Which of 11 crystals of four elements has an effective hole mass of 0.621 mₑ, within 0.070 mₑ? We calculated the effective hole mass with PBE in VASP, one candidate at a time. As a starting point, the table below lists the band gap of each candidate as obtained in earlier calculations.

| candidate | band gap (eV) |
|---|---|
| K2TaNbO6 (P-31c) | 3.78 |
| MgSc2SiO6 (P-6m2) | 2.12 |
| SrZr2SnO6 (Pmm2) | 2.99 |
| AlAuAsI (R3m) | 0.88 |
| NaLaHf2S6 (Amm2) | 0.89 |
| AlIn7As2P6 (C2) | 0.45 |
| Sc3Ga2InN6 (C2) | 1.69 |
| TiTaAlO6 (P4_2nm) | 1.97 |
| KHf2BiO6 (Amm2) | 3.47 |
| NaAlSi2N4 (I-4) | 3.01 |
| LuAl2BiO6 (R3) | 3.00 |

Earlier results for crystals of four elements show that those with a larger band gap mostly have a larger effective hole mass. This trend was used to guide the choice among the candidates.

For MgSc2SiO6, the first candidate, the calculation yields 1.809 mₑ. With the value above the target, the search moved to AlIn7As2P6, a crystal with a smaller band gap (0.45 eV), which gives 0.100 mₑ. Fitting a straight line to the last two points, the target corresponds to a band gap near 0.96 eV. NaLaHf2S6, at 0.89 eV, is the nearest candidate left and yields 0.742 mₑ. A straight line through the two most recent results meets the target at a band gap near 0.81 eV. The nearest remaining candidate, AlAuAsI with 0.88 eV, gives 0.238 mₑ. With the target set at 0.621 mₑ, the search did not yield a matching crystal. The rule applied throughout, together with the results obtained, constrains the band gap of the wanted crystal to lie between 0.88 eV and 0.89 eV. None of the candidates not yet examined falls in this window, and the best approximation remains NaLaHf2S6, with 0.742 mₑ.